Setting the surface energy of Si2GeC (Pmn2_1): a search over thickness of a film with (100) faces

Calculations with PBEsol in VASP 6.6.1 determine the thickness of a film with (100) faces at which Si2GeC (Pmn2_1) has a surface energy of 1.144 J/m², to within 0.020 J/m². The available settings are limited to 4.9, 6.5, 8.1 and 9.7 Å.

Run 1 at 8.1 Å yields 0.838 J/m². Too low. With one run the direction is unknown, so a second run is made at 6.5 Å: 0.888 J/m². Not far enough yet. Continuing in the same direction to 4.9 Å: 1.151 J/m². This meets the target of 1.144 J/m² within tolerance, so no further runs are needed.

Runs, in order of execution:

```
thickness (Å)  surface energy (J/m²)
8.1                            0.838
6.5                            0.888
4.9                            1.151
```